Calculations with LDA in VASP determine the biaxial strain in the (010) plane at which the in-plane stress of Cd5Hg3Te8 (Pm) comes to -1.751 GPa, within 0.200 GPa. The accessible settings are limited to -3, -1.5, +1.5 and +3 %.

The search begins at +3 %, giving 1.994 GPa. The current value is too high. It is known that more stretching needs more tensile stress, so the search moves to +1.5 % and obtains 0.959 GPa.

The last two runs, joined by a straight line, reach the target at about -2.4 %. The run at -3 %, the nearest setting, yields -1.655 GPa. The target -1.751 GPa is met within the tolerance, which ends the search after three runs.

The table lists every run above in the order in which it was made.

| strain (%) | in-plane stress (GPa) |
|---|---|
| 3 | 1.994 |
| 1.5 | 0.959 |
| -3 | -1.655 |